### Tuning the volume per atom of TaWCN (R3m) by strain along [0001] under uniaxial stress

The question is which strain along [0001] under uniaxial stress gives TaWCN (R3m) a volume per atom of 10.845 Å³, within 0.010 Å³. It was answered by calculations with PET-MAD-S 1.6 in UPET 0.3.1. Bear in mind that we can only look at -3, -1.5, 0, +1.5 and +3 %, since those are the settings for which runs can be done here.

A first calculation at 0 % yields 10.759 Å³.

The value so far is too low. Since stretching a crystal usually gives it more volume, the next setting to try is +3 %, which gives 10.851 Å³.

This is within the tolerance of the target, so the search stops here after two runs.